The aim is to find, among 10 films with (10-10) faces, a crystal whose maximum atomic spin moment is within 0.09 μB of 1.04 μB. Each candidate is calculated in turn with PBEsol in GPAW 26.7.0. Values of mean nearest-neighbour distance for all candidates, taken from earlier calculations, are as follows.

| candidate | crystal structure | film | mean nearest-neighbour distance (Å) |
|---|---|---|---|
| CoPd(10-10) | – | 9 Å, Co at the surface | 2.509 |
| CrPtSbP(10-10) | – | 7 Å, P at the surface | 2.550 |
| CoSn(10-10) | P6/mmm | 6.0 Å | 2.510 |
| FeGe(10-10) | P6/mmm | 14.1 Å | 2.420 |
| MnSb(10-10) | – | 10 Å, Sb at the surface | 2.661 |
| AlCo(10-10) | R-3m | 3.9 Å | 2.348 |
| Mn3Sb2As(10-10) | – | 10 Å, As at the surface | 2.598 |
| MnZnSe2(10-10) | P-3m1 | 6.5 Å | 2.600 |
| Nb4V2C3(10-10) | – | 8 Å, V at the surface | 2.098 |
| TaV3C2(10-10) | – | 10 Å, Ta at the surface | 2.010 |

Since earlier results for films with (10-10) faces show that a larger mean nearest-neighbour distance mostly goes with a larger maximum atomic spin moment, the choice follows this trend.

1. We start with TaV3C2(10-10), whose maximum atomic spin moment comes out as 0.05 μB.
2. This is too low, so a crystal with a larger mean nearest-neighbour distance follows: Nb4V2C3(10-10) (2.098 Å), which gives 1.08 μB.

This is the crystal sought, and the search ends.